# A screen of crystals with the rutile structure by formation energy

To find which of 14 crystals with the rutile structure reached a formation energy of -2.45 eV/atom, within 0.10 eV/atom, candidates were calculated singly with RPA@r2SCAN in VASP. The atomic positions and cells came from an earlier relaxation with r2SCAN. Each candidate's mean atomic mass was already available and is listed below.

\begin{tabular}{lr}
\hline
candidate & mean atomic mass (u) \\
\hline
TiSe2 & 69 \\
TiO2 & 27 \\
RuO2 & 44 \\
SnO2 & 50 \\
WO2 & 72 \\
RuSe2 & 86 \\
NbO2 & 42 \\
CaF2 & 26 \\
TiS2 & 37 \\
VO2 & 28 \\
IrS2 & 85 \\
CoGe2 & 68 \\
IrO2 & 75 \\
RuS2 & 55 \\
\hline
\end{tabular}

Earlier results for crystals with the rutile structure showed that those with a higher mean atomic mass mostly had a higher formation energy, and this guided the choice.

The calculation for TiS2, the first candidate, gave -1.37 eV/atom.

Too high, and the search moved to a lower mean atomic mass, choosing CaF2 (26 u), which gave -4.11 eV/atom.

Fitting a straight line to the two latest results gave a mean atomic mass of about 33 u. The nearest remaining candidate, VO2 with 28 u, yielded -2.44 eV/atom.

That was close enough to -2.45 eV/atom, so this crystal was the one the search had been looking for. It took three runs.